On the share of Al replaced by Sc needed for a given density in GaAlAs2 (P3m1)

At which share of Al replaced by Sc does the density of GaAlAs2 (P3m1) reach 4.434 g/cm³, within 0.008 g/cm³? Calculations with PBEsol in the unnamed plane-wave code answer this. Runs could be performed at 0, 33.3, 66.7 and 100 % and at no other settings.

The search begins at 0 %, which gives 4.500 g/cm³. With the first run placed at the extreme end of the range and its result too high, the search could only move in one direction. 33.3 % was therefore tried next, giving 4.434 g/cm³. That result is within the tolerance, and no further runs were needed.